Search of films that contain lead for a wanted electron affinity

To find a crystal among 13 films that contain lead with an electron affinity of 4.446 eV (within 0.040 eV), I calculated candidates one at a time using LDA in PySCF. Structures came from an earlier relaxation with PBEsol. The table below lists the band gap of each candidate, as known from earlier calculations.

| candidate | crystal structure | film | band gap (eV) |
|---|---|---|---|
| PbTe(100) | NiAs type | 8.9 Å | 0.508 |
| Pb2TeS(110) | P4/mmm | 6.3 Å | 0.738 |
| EuPb2S3(001) | – | 9 Å, Pb at the surface | 0.305 |
| GePbSeS(100) | Pmn2_1 | 10.2 Å | 0.485 |
| PbSe(001) | rock salt | 15.3 Å | 0.553 |
| Hg2Pb3Te5(11-20) | – | 11 Å, Hg at the surface | 0.168 |
| SnPbTeSe(11-20) | R3m | 6.6 Å | 0.325 |
| Pb2SeS(11-20) | R-3m | 4.2 Å | 1.480 |
| Sn2PbS3(11-20) | P-3m1 | 8.2 Å | 0.785 |
| SiGe2Pb(11-20) | R3m | 4.2 Å | 0.384 |
| SnPb4Te4Se(11-20) | R3m | 9.1 Å | 0.704 |
| Ge2SnPb(100) | Pmn2_1 | 4.4 Å | 0.341 |
| Cd2SnPb2S5(11-20) | R3m | 6.0 Å | 0.258 |

Earlier results for films that contain lead show that those with a larger band gap mostly have a smaller electron affinity, which helps guide the choice.

Starting with Hg2Pb3Te5(11-20), the result is 4.871 eV.

Too high. Moving to a larger band gap, the next candidate is PbSe(001) at 0.553 eV, giving 4.126 eV.

A straight line through the last two results puts the target at a band gap of about 0.388 eV. Of those left, SiGe2Pb(11-20) comes nearest (0.384 eV), and it gives 4.462 eV.

Close enough: this is the crystal that was wanted.